The task is to find the biaxial strain in the (0001) plane at which the mean nearest-neighbour distance of Ga3InTe4 (P3m1) reaches 2.6338 Å, within 0.0010 Å. This is answered by calculations with PBE+D3(BJ) in VASP. The settings for which runs can be made are limited to -1.6, -0.8, 0, +0.8 and +1.6 %. Values between or beyond these cannot be calculated.

The search begins at 0 %, where the result is 2.6288 Å.

It is known that stretching a crystal usually moves its atoms apart. As the value so far is too low, the next setting lies on the side this indicates, and the run at +0.8 % gives 2.6343 Å.

The result agrees with the target of 2.6338 Å within the tolerance, so the search is complete after two runs.

Interpolated between the runs, the value 2.6338 Å itself lies at about +0.727 %.